The question is at which biaxial strain in the (001) plane the mean nearest-neighbour distance of CaIn2Si2 (P4mm) reaches 2.788 Å, within 0.001 Å. Calculations with PBE+D3 in VASP provide the answer. Only the settings 0, +1, +2 and +3 % can be examined, as the runs are restricted to these values.

At +2 %, the initial run yields 2.792 Å. Because stretching a crystal usually moves its atoms apart, a result that is too high points to the side of the range where +1 % lies, and the run at that setting gave 2.786 Å. The search ended without a suitable setting. The target of 2.788 Å lies between the results for the neighbouring settings +1 % and +2 %, but neither comes within the tolerance. The closer of the two is +1 %, with 2.786 Å, and a straight line between the two results reaches the target at about +1.3 %.